## A search of crystals of space group F-43m for a given density of states near the Fermi level

Which of 9 crystals of space group F-43m reaches a density of states near the Fermi level of 0.37 states/eV per atom, within 0.03 states/eV per atom? Candidates are calculated one after another with WC in SIESTA. For each candidate, the mean nearest-neighbour distance is available from earlier calculations. The values are as follows.

\begin{tabular}{lr}
\hline
candidate & mean nearest-neighbour distance (Å) \\
\hline
Li2InPd & 2.7534 \\
Ni2AgSn & 2.6587 \\
Ni2AuSn & 2.6717 \\
Li2AgPb & 2.8841 \\
KNaWCl6 & 2.5859 \\
KLiWCl6 & 2.5784 \\
InCu2Ag & 2.7106 \\
AlCu2Ag & 2.6040 \\
Ni2CuSn & 2.5577 \\
\hline
\end{tabular}

For crystals of space group F-43m, earlier results link a larger mean nearest-neighbour distance to a lower density of states near the Fermi level in most cases. This trend guides which candidate comes next. The first candidate is KNaWCl6, with a density of states near the Fermi level of 0.99 states/eV per atom. The value is too high. Li2InPd, whose mean nearest-neighbour distance is larger at 2.7534 Å, gives 0.37 states/eV per atom. The result lies within the tolerance, so the search stops at this crystal.